We want to find, among 10 films with (110) faces, one with a minimum direct gap of 1.5 eV, give or take 0.1 eV. I calculate the minimum direct gap with PBE in the unnamed plane-wave code for one candidate after the other. From earlier calculations, the mean nearest-neighbour distance of each candidate is already known. Here they are:

| candidate | crystal structure | film | mean nearest-neighbour distance (Å) |
|---|---|---|---|
| Ga5Sb3As2(110) | – | 11 Å, As at the surface | 2.589 |
| In2AsP(110) | I-42d | 17.2 Å | 2.594 |
| Li5Zn7Cu2P7(110) | – | 14 Å, Cu at the surface | 2.438 |
| Na5La3Lu2O10(110) | – | 8 Å, Lu at the surface | 2.233 |
| Sn4PbTe4Se(110) | I4mm | 6.4 Å | 2.925 |
| Ga2Ag2SeS3(110) | – | 8 Å, Se at the surface | 2.370 |
| Cd2SeS(110) | – | 8 Å, S at the surface | 2.607 |
| Pb7SeS6(110) | C2/m | 8.3 Å | 2.735 |
| BAs(110) | zinc blende | 20.4 Å | 2.065 |
| ZnS(110) | zinc blende | 7.7 Å | 2.295 |

In earlier results for films with (110) faces, the ones with a larger mean nearest-neighbour distance were mostly the ones whose minimum direct gap was smaller, and that guided the order of the search.

First came Li5Zn7Cu2P7(110). Its minimum direct gap came out at 0.6 eV. The result lies below the target. The next candidate was BAs(110), with a smaller mean nearest-neighbour distance of 2.065 Å, and it gave 1.5 eV. Since that is close enough to 1.5 eV, this crystal is the one the search was meant to find, and the search ends after two runs.